The pressure at which Mg2Sn (antifluorite) reaches the wanted mean nearest-neighbour distance

In this part we want to find the pressure at which the mean nearest-neighbour distance of Mg2Sn (antifluorite) reaches 2.887 Å, within 0.002 Å. To answer this we ran calculations with PBEsol in VASP 6.6.1. Our choice was restricted to the settings we could actually run, which were 0, 0.5, 1 and 1.5 GPa.

The first run, at 0 GPa, gives 2.919 Å. So far the value is too high. We know that pressure usually brings the atoms closer together, so the next step was 0.5 GPa, which gave 2.908 Å.

A linear estimate based on the last two runs gives about 1.45 GPa. We ran 1.5 GPa, as close to that as possible, and obtained 2.888 Å. That is within the tolerance, so the search stops here.